## Picking one crystal from single layers by its electron affinity

Goal: find which of 14 single layers has an electron affinity of 4.753 eV, within 0.080 eV. The electron affinity is calculated for one candidate at a time with rVV10 in Quantum ESPRESSO. Known band gap of the candidates, taken from earlier calculations:

```
candidate,band gap (eV)
Sc2TeSe2,1.01
Ge3SnI8,1.84
YSiTe3,0.89
LaBiI6,2.71
GeSnBi4Te8,0.68
MoSe2,1.39
GeSnBi4S8,0.70
SnO,2.48
PbO,2.47
AlN,2.69
PbBi2Te4,0.96
PdS2,1.16
MoS2,1.60
GeSe,1.22
```

In single layers, band gap is a useful guide, since earlier results mostly pair a larger band gap with a smaller electron affinity.

A first calculation for MoSe2 gives 4.144 eV. To raise the result, the next crystal has a smaller band gap: YSiTe3, at 0.89 eV. Its calculation gives 4.778 eV. Found after two runs: this crystal is within the tolerance of the target value.